A search was made among 12 crystals of space group R-3m that contain nitrogen for a band gap of 0.776 eV, within 0.100 eV, with each candidate calculated in turn using r2SCAN in VASP. The atomic positions and cell shapes were taken from an earlier relaxation with PBEsol.

For all candidates, the mean atomic mass was available beforehand. The values are listed below.

```
candidate	mean atomic mass (u)
ZrTi3N4	36
MgGeN2	31
Li4NCl	13
Al3NO3	20
Hf2W3N5	98
Y2Sc5N7	36
ZrCrN2	43
InBN2	38
Zr2HfTi2N5	53
ScAl2InN4	34
TiNb6N7	50
YAl4N5	27
```

In earlier results for crystals of space group R-3m that contain nitrogen, crystals whose mean atomic mass was higher mostly had a smaller band gap. Candidates were chosen with this in mind.

The first calculation, for Hf2W3N5, yielded 0.000 eV.

Being too low, the result led to the choice of Zr2HfTi2N5, a crystal with a lower mean atomic mass of 53 u, which yielded 0.000 eV.

The value lay below the target, so the search moved to a lower mean atomic mass. For ZrCrN2, with 43 u, the calculation gave 0.000 eV.

To raise the result, a candidate with a lower mean atomic mass was selected, namely MgGeN2 (31 u). It gave 2.987 eV.

A linear estimate based on the last two results gave a mean atomic mass of about 40 u. The candidate InBN2, with 38 u, was closest and resulted in 0.772 eV.

The target was met by InBN2, with a value of 0.772 eV, after five runs.